Which of the 11 crystals of space group Immm that contain oxygen reaches a Debye temperature of 524.5 K, within 7.0 K? The candidates are calculated in turn with SevenNet-0, using SevenNet 0.13.0.

The mean nearest-neighbour distance of each candidate is known from earlier calculations and is listed in the following table.

```json
[
  {"candidate": "Nb3VO8", "mean nearest-neighbour distance (Å)": 2.0309},
  {"candidate": "HfSi2GeO8", "mean nearest-neighbour distance (Å)": 1.8424},
  {"candidate": "HfSiSn2O8", "mean nearest-neighbour distance (Å)": 1.9248},
  {"candidate": "VSn3O8", "mean nearest-neighbour distance (Å)": 2.0159},
  {"candidate": "TiNbV2O8", "mean nearest-neighbour distance (Å)": 1.9792},
  {"candidate": "NbVSn2O8", "mean nearest-neighbour distance (Å)": 2.0234},
  {"candidate": "ZrNb2O6", "mean nearest-neighbour distance (Å)": 2.1736},
  {"candidate": "Hf2TiO6", "mean nearest-neighbour distance (Å)": 2.1341},
  {"candidate": "SiGeSn2O8", "mean nearest-neighbour distance (Å)": 1.8837},
  {"candidate": "TiRu2GeO8", "mean nearest-neighbour distance (Å)": 1.9430},
  {"candidate": "Y2TaAs3O", "mean nearest-neighbour distance (Å)": 2.4766}
]
```

For crystals of space group Immm that contain oxygen, earlier results indicate that a larger mean nearest-neighbour distance mostly goes with a lower Debye temperature, and the choice of candidates is guided by this.

For ZrNb2O6, taken first, the result is 482.0 K.

The result falls short of the target. The next candidate therefore has a smaller mean nearest-neighbour distance: Nb3VO8 (2.0309 Å), which gives 466.7 K.

The result for Nb3VO8 moved away from the target, against the rule of thumb, so the mean nearest-neighbour distance is not all that counts. The search continues. Since the value lies below the target, TiRu2GeO8 follows, with its smaller mean nearest-neighbour distance of 1.9430 Å. It yields 520.4 K.

Since this is within the tolerance, this crystal is the one that was looked for.